## Finding the pressure that sets the band gap of ZnCd2S3 (Imm2)

The question is at which pressure the band gap of ZnCd2S3 (Imm2) reaches 1.906 eV, within 0.009 eV. Calculations with r2SCAN+D4 in the unnamed plane-wave code answer it. Runs are available only at 0, 1.5, 3 and 6 GPa.

Run one is at 0 GPa and gives 1.800 eV. The starting setting was the most extreme one available. Its value fell short of the target. Settings on the far side do not exist, so the search moved the other way. With 3 GPa, the value is 1.904 eV. The target of 1.906 eV is reached within the tolerance. The search ends here after two runs.